Here the task is to pick, out of 10 crystals that contain bismuth, one whose elastic constant C33 is 156 GPa, within 4 GPa. Each candidate is run separately with PBE in CP2K 2026.2.

From earlier calculations, the mean nearest-neighbour distance of each candidate is already known:

```
candidate           mean nearest-neighbour distance (Å)
Bi2SeO2 (I4/mmm)                                 2.5566
PbBiSbO6 (P312)                                  2.1364
AlGaBi2 (R3m)                                    2.7903
Bi4As (I4/mmm)                                   3.2278
Bi2TeO2 (I4/mmm)                                 2.6023
RuBiO3 (R3c)                                     2.1395
GaIn2BiO6 (R3)                                   2.1157
Ba3BiAs (P6_3/mmc)                               3.3206
LaAgBiSb (P4/nmm)                                3.1110
Li6BiSb (R-3m)                                   2.8596
```

Earlier results for crystals that contain bismuth show that those with a larger mean nearest-neighbour distance mostly have a lower elastic constant C33, which helps guide the choice.

I began with GaIn2BiO6 and got an elastic constant C33 of 169 GPa.

Since the result is above the target, I picked RuBiO3, with a larger mean nearest-neighbour distance of 2.1395 Å, and got 157 GPa.

Close enough: this is the crystal that was wanted.